Among 9 crystals that contain cadmium, you look for a maximum zone-centre phonon frequency without LO shift of 593.6 cm⁻¹, with a tolerance of 8.0 cm⁻¹. The calculations run one by one in SIESTA with PBE+D3. Earlier calculations give the bulk modulus for every candidate. We collect these values in the following table.

```
candidate           bulk modulus (GPa)
CdSe (wurtzite)                   51.1
CdSnO3 (R32)                     139.7
CaCdCl4 (C2/m)                    21.1
Mg2CdHg2S5 (I-4m2)                59.3
HgCdTe2 (P-4m2)                   51.2
Cd2HgTe3 (P3m1)                   37.1
Na6CdI8 (Fm-3m)                   15.5
CdHgS2 (P-4m2)                    69.2
Na6CdBr8 (Fm-3m)                  18.2
```

Earlier results for crystals that contain cadmium show that a higher bulk modulus mostly goes with a higher maximum zone-centre phonon frequency without LO shift. We use this to choose the next candidate.

For CdHgS2, the first candidate, you obtain 295.2 cm⁻¹.

Since the value falls short of the target, CdSnO3 comes next, with a higher bulk modulus of 139.7 GPa. It gives 594.4 cm⁻¹.

The value is close enough to 593.6 cm⁻¹, so this crystal is the answer.